Exercise: screening crystals of space group R3m that contain selenium by band gap

Calculations with LDA in SIESTA, one candidate at a time, are used to find which of 11 crystals of space group R3m that contain selenium has a band gap of 0.32 eV, within 0.06 eV. The crystal structures used here had been relaxed beforehand with PBEsol.

For each candidate, the mean atomic mass is known in advance. It is listed here.

| candidate | mean atomic mass (u) |
|---|---|
| SnPb3Se4 | 132 |
| GeSnTeSe | 99 |
| GeSe | 76 |
| TaCu3Se3S | 80 |
| ZnPb4Te4Se | 148 |
| Sn4SeS7 | 65 |
| Mg3Zn2Se2S3 | 46 |
| ZnSn4Te4Se | 113 |
| Mg4Cd3Se3S4 | 57 |
| Zn8TeSe7 | 75 |
| Zr2HfTiSe8 | 87 |

Among crystals of space group R3m that contain selenium, a higher mean atomic mass mostly goes with a smaller band gap, according to earlier results. This helps us choose the next candidate.

1. The first candidate is ZnSn4Te4Se, and its band gap comes out as 0.00 eV.
2. Since the value is too low, we look for a lower mean atomic mass. GeSnTeSe, at 99 u, gives 0.28 eV.

This crystal meets the requirement, and we stop here after two runs.